At which strain along [11-20] under uniaxial stress does the density of TiTa8AlC6 (P-6m2) reach 12.661 g/cm³, within 0.009 g/cm³? This is determined by calculations with PET-OMat-S in UPET. No settings other than -3, -2, -1 and 0 % were considered in the calculations.

First, a run at -2 % is performed, giving 12.780 g/cm³. The next run used -1 %, which gave 12.718 g/cm³. This setting was chosen on the side indicated by physics, since stretching a crystal usually lowers its density and the preceding value was too high. By a linear estimate from the last two runs, the target lies at about -0.1 %. The run is made at the nearest available setting, 0 %, and gives 12.658 g/cm³. The deviation from the target is within the tolerance. The search was therefore closed.